For Si4SnC5 (P3m1), the question is which biaxial strain in the (0001) plane gives a minimum direct gap of 2.382 eV, with a tolerance of 0.005 eV. The runs use PBEsol in GPAW 26.7.0. Calculations are available only at -0.75, 0, +0.75 and +1.5 %.

A first run at 0 % yields 2.333 eV. The value is too low, and a single run does not tell which direction to take, so a second run follows at -0.75 %, giving 2.291 eV. A straight line through the last two runs reaches the target at about +0.87 %. The nearest available setting is +0.75 %, which gives 2.364 eV.

Going further in the same direction, the next run is at +1.5 %, which gives 2.385 eV. This meets the target of 2.382 eV within the tolerance, which ends the search. To hit exactly 2.382 eV, interpolation between the runs suggests a setting of about +1.393 %.